Screening crystals that contain silicon for a target minimum direct gap

This search looks among 12 crystals that contain silicon for one with a minimum direct gap of 4.3 eV, within 0.2 eV. Candidates are calculated one by one with revPBE in VASP. All structures come from an earlier relaxation with PBE. The table below gives the mean atomic mass of each candidate, which is already known.

| candidate | mean atomic mass (u) |
|---|---|
| SnSiO4 (P2_1) | 35.1 |
| SiC3O8 (P3m1) | 16.0 |
| FeSi (P2_13) | 42.0 |
| SiGe (Pmma) | 50.4 |
| SiGeO4 (P2_1) | 27.5 |
| Si5Ge3 (P3m1) | 44.8 |
| Zr3Si3N8 (P-6) | 33.6 |
| Si2GeN4 (P2_1/m) | 26.4 |
| SiGe3O8 (P3m1) | 31.2 |
| SiCO4 (P2_1) | 17.3 |
| Si3N4 (P6_3/m) | 20.0 |
| SiSn3O8 (P3m1) | 42.7 |

Earlier results for crystals that contain silicon show a trend. Those with a higher mean atomic mass mostly have a smaller minimum direct gap. We use this to guide the choice. The first candidate is SiCO4. Its minimum direct gap comes out at 6.7 eV. This is too high, so the next candidate has a higher mean atomic mass: SiGe3O8, with 31.2 u. It gives 2.9 eV. A straight line through the last two points suggests a mean atomic mass of about 26.1 u. The candidate left that comes nearest is Si2GeN4, with 26.4 u. It gives 3.7 eV. Joining the last two results by a straight line points to a mean atomic mass near 22.8 u. Si3N4 is nearest among those left, with 20.0 u, and gives 4.5 eV. This matches the target of 4.3 eV. The search stops with this crystal.